Here is the question. Which of these 12 films that contain antimony has an ionisation energy of 5.47 eV, within 0.05 eV? We calculate the ionisation energy one candidate at a time, with HSE06@PBE in GPAW 26.7.0. The structures were relaxed beforehand. That was done with PBE.

Earlier calculations already give the band gap for each candidate. The table shows them.

| candidate | crystal structure | film | band gap (eV) |
|---|---|---|---|
| AlGa2Sb3(100) | Imm2 | 4.4 Å | 1.7 |
| Al5Ga5In5Sb6As9(010) | – | 10 Å, Sb at the surface | 0.9 |
| Ga4SbAsP2(100) | – | 8 Å, Sb at the surface | 2.0 |
| LiSbSe2(010) | P2_1/m | 11.5 Å | 0.9 |
| In5Sb2As3(110) | – | 11 Å, Sb at the surface | 0.8 |
| Al4SbAsP2(010) | Cm | 4.1 Å | 2.7 |
| InSb(110) | – | 12 Å, Sb at the surface | 0.9 |
| Li2TaSbO6(11-20) | R-3 | 7.8 Å | 3.8 |
| Ga5Sb2As3(110) | – | 10 Å, Sb at the surface | 0.9 |
| GaAlSb2(11-20) | R3m | 6.6 Å | 0.6 |
| Al2SbP(010) | Cm | 4.1 Å | 2.4 |
| Al3SbAs2(11-20) | P3m1 | 8.3 Å | 1.5 |

We can lean on earlier results for films that contain antimony. In those, the ionisation energy is mostly higher where the band gap is larger. So we pick candidates with that in mind.

First up is Al4SbAsP2(010), which gives 6.08 eV. Too high. We move to Ga4SbAsP2(100), whose band gap is smaller at 2.0 eV. That gives 5.52 eV. That result falls inside the tolerance. The search ends here with this crystal, after two runs.